Here I determine, with MS2 calculations in VASP 6.6.1, the pressure at which NbS (NiAs type) has a lattice parameter c of 6.678 Å within 0.003 Å. The available settings are 0, 2.5, 5 and 7.5 GPa, and I have no runs between them.

The first run, at 0 GPa, gives 6.698 Å. The value so far is too high. Since pressure usually shortens the lattice parameters, I moved to 5 GPa, which gave 6.661 Å.

The last two runs, joined by a straight line, point to about 2.7 GPa. I take 2.5 GPa as the nearest setting and obtain 6.679 Å. This falls within the tolerance, so I ended the search.